### Adjusting strain along [110] under uniaxial stress to set the minimum direct gap of MgZnO2 (P4/mmm)

Calculations with PBE in SIESTA 5.4.2 were used to find the strain along [110] under uniaxial stress at which the minimum direct gap of MgZnO2 (P4/mmm) came to 2.42 eV, to within 0.01 eV. Runs were available for -3, -1.5, 0, +1.5 and +3 %, and only for these.

The run at 0 % came first and yielded 2.58 eV.

Too high so far. The direction could not be told from one run, so a run at +1.5 % was added, which gave 2.50 eV.

The straight line through the last two points crossed the target at about +3.0 %. At +3 %, the nearest setting, the result was 2.42 eV.

This was within the tolerance, and the search ended after three runs.